Which biaxial strain in the (11-20) plane brings the density of Mn2TeSe (P-6m2) to 6.30 g/cm³, within 0.01 g/cm³, can be answered with PBE calculations in GPAW 26.7.0, and that is what was done here. Runs are only possible at -1, -0.5, 0, +0.5 and +1 %, so the answer has to come from one of those settings.

A first calculation at 0 % comes out at 6.22 g/cm³. Because stretching a crystal usually lowers its density, a result that is too low points toward −0.5 %. Running that setting gives 6.26 g/cm³.

Drawing a straight line through the two most recent points puts the target near −1.00 %, so the next run is at −1 %, the closest setting available, and it yields 6.30 g/cm³. That is within the tolerance of the target, so the search stops here.